To find which of 11 crystals of three elements has an effective electron mass of 0.525 mₑ within 0.020 mₑ, I calculated the candidates one by one using Quantum ESPRESSO 7.5 at the PBE level.

The band gap of each candidate is known from earlier calculations and is listed in the following table.

```
candidate  structure  band gap (eV)
Cd5Te3Se2      I-4m2          0.400
Sc4InN5         R-3m          0.505
SiCO4           F222          6.268
Zr2SN2         P-3m1          0.601
La4S5O            Cm          2.128
Hf3Si3N8        Imm2          1.376
ZnSnCl6          R-3          1.718
K2BrCl        P4/mmm          4.619
AlIn4P5          I-4          0.916
Mg4CdO5           Cm          1.879
Si2CO6          C222          5.918
```

Earlier results for crystals of three elements show that those with a larger band gap mostly have a larger effective electron mass, and I used this to guide the choice. A first calculation for Zr2SN2 gave 0.434 mₑ. With the result too low, a larger band gap was called for, and Hf3Si3N8 (1.376 eV) came next, giving 0.438 mₑ. The value was too low. La4S5O has a larger band gap (2.128 eV) and gave 0.983 mₑ. From the last two results, a linear estimate pointed to a band gap of about 1.496 eV. Among the remaining candidates, ZnSnCl6 was closest, with 1.718 eV, and its result was 0.529 mₑ. That places the crystal within the tolerance, and the search among the candidates ended there.